# ZnCdTe2 (P-4m2): adjusting biaxial strain in the (110) plane to reach a given in-plane stress

The task in this entry is to find the biaxial strain in the (110) plane at which the in-plane stress of ZnCdTe2 (P-4m2) comes to 0.475 GPa, with a tolerance of 0.100 GPa. I use PBE+D3(BJ) in VASP. The available settings are limited to -2.4, -1.2, +1.2 and +2.4 %. No other settings can be run.

I start at -2.4 % and obtain -1.245 GPa. Because more stretching needs more tensile stress, a value that is too low tells me which side to search. I choose -1.2 % and obtain -0.601 GPa. A straight line through the last two runs reaches the target at about +0.8 %. The nearest setting available is +1.2 %, which gives 0.539 GPa. This is within the tolerance, so I stop here.